# Matching a prescribed effective electron mass within a set of crystals of three elements

Which of 9 crystals of three elements has an effective electron mass of 0.17 mₑ, within 0.02 mₑ? We calculate effective electron mass for one candidate at a time, at the vdW-DF-cx level with VASP. Before the present calculations, each structure was relaxed with r2SCAN.

As a starting point, the table below gives the band gap of each candidate from earlier calculations.

| candidate | structure | band gap (eV) |
|---|---|---|
| Y2CdS4 | spinel | 1.1 |
| MgZnF4 | I4_1md | 4.8 |
| Zn4HgTe5 | I-4 | 0.7 |
| Zn2TeSe | I-42d | 1.1 |
| Mg3ZnF8 | Immm | 5.6 |
| ZnBeS2 | I-42d | 3.1 |
| WTeO6 | P4mm | 0.8 |
| MgZn3F8 | Immm | 4.1 |
| AlGa5As6 | Cm | 0.6 |

The choice of candidates relies on a trend from earlier results for crystals of three elements: a larger band gap mostly goes with a larger effective electron mass. Starting with ZnBeS2 yields 0.40 mₑ. Next is WTeO6, whose band gap of 0.8 eV is smaller. Its result is 0.31 mₑ. A smaller band gap is needed, and AlGa5As6 (0.6 eV) is calculated next, returning 0.04 mₑ. Next is Zn4HgTe5, whose band gap of 0.7 eV is larger. Its result is 0.05 mₑ. Combining the completed calculations with the search criterion places the band gap of the sought crystal between 0.7 eV and 0.8 eV. None of the untested candidates lies within this window. Among the crystals computed so far, Zn4HgTe5 came closest, with 0.05 mₑ.